Matching a wanted maximum zone-centre phonon frequency without LO shift among crystals of space group R3m

This section looks for one among 14 crystals of space group R3m with a maximum zone-centre phonon frequency without LO shift of 348.05 cm⁻¹, within 20.00 cm⁻¹. Candidates are calculated one at a time with PBEsol in the unnamed plane-wave code. For each candidate, the bulk modulus is already known from earlier calculations. The following table gives these values.

```
candidate    bulk modulus (GPa)
ZnCdO2                      118
Ga2In5As7                    58
ZrTiSi                      106
Cs4CdAsP                     13
Cd4HgTe3Se2                  45
Si9Ge5                       85
In5AsP3N                     69
TaVMoC2                     286
Zn5Cd2S7                     72
ZrHf2N4                     224
ZrTiGe                      104
GaBP2                       111
Al2GaIn2P5                   77
In4SbAs2P                    53
```

Earlier work on crystals of space group R3m gives a rule. A higher bulk modulus mostly means a higher maximum zone-centre phonon frequency without LO shift. The search follows this rule. The first calculation is for TaVMoC2. Its maximum zone-centre phonon frequency without LO shift is 675.84 cm⁻¹. The result is too high. The next candidate is GaBP2, with a lower bulk modulus of 111 GPa. It gives 722.36 cm⁻¹. The result for GaBP2 goes the wrong way. The bulk modulus is therefore not the only factor. The search continues. Since the result exceeds the target, the next candidate is Cs4CdAsP, with a lower bulk modulus of 13 GPa. Its result is 328.31 cm⁻¹. This crystal is the one sought. The search took three runs.